To identify which of 11 indium-doped crystals reaches a maximum gap near the Fermi level of 2.6 eV, within 0.1 eV, the candidates are calculated in turn with PBE in VASP 6.6.1. Earlier calculations give the following values of the distance to the site's neighbours for the candidates.

| candidate | crystal structure | defect | mean distance to neighbours (Å) |
|---|---|---|---|
| SiC | P6_3mc | In-doped, cell of 32 atoms | 2.13 |
| Si5SnC6 | P3m1 | In-doped, cell of 36 atoms | 2.19 |
| ZnS | wurtzite | In-doped, cell of 36 atoms | 2.62 |
| Mg3ZnO4 | C2/m | In-doped, cell of 32 atoms | 2.26 |
| SiPbB2O6 | R-3 | In-doped, cell of 40 atoms | 2.54 |
| Si2GeN4 | Pm | In-doped, cell of 28 atoms | 2.04 |
| AlGaO3 | R3c | In-doped, cell of 40 atoms | 2.16 |
| HgTe | P3_221 | In-doped, cell of 24 atoms | 2.88 |
| SnSiO4 | C222_1 | In-doped, cell of 24 atoms | 2.06 |
| GaAlN2 | P3m1 | In-doped, cell of 36 atoms | 2.12 |
| Sc3Al2N5 | R-3m | In-doped, cell of 40 atoms | 2.25 |

It is known from earlier results for indium-doped crystals that the maximum gap near the Fermi level is mostly smaller when the distance to the site's neighbours is larger. The search is directed accordingly. The first candidate is In-doped SiC, for which a maximum gap near the Fermi level of 1.7 eV is obtained. This is too low, so a crystal with a smaller distance to the site's neighbours is taken next: In-doped Si2GeN4, with 2.04 Å. It gives 3.2 eV. With a straight line through the last two results, the target is placed at a distance to the site's neighbours of about 2.08 Å. Of the candidates left, In-doped SnSiO4 is nearest, at 2.06 Å, and the result is 2.5 eV. The target is met by this crystal, so no further candidates are examined.